We seek the share of Ba replaced by Sr at which BaSiN2 (Cmce) has a mean nearest-neighbour distance of 1.9832 Å, to within 0.0030 Å. The answer comes from PET-MAD-S 1.6 calculations run in UPET. Calculations are available only at 0, 25, 50, 75 and 100 %.

At 75 %, the first calculation gives 1.9529 Å.

The value so far falls short of the target. To find the direction, a second run is made at 25 %, which gives 1.9825 Å.

This meets the target of 1.9832 Å within the tolerance. Two runs were needed in total.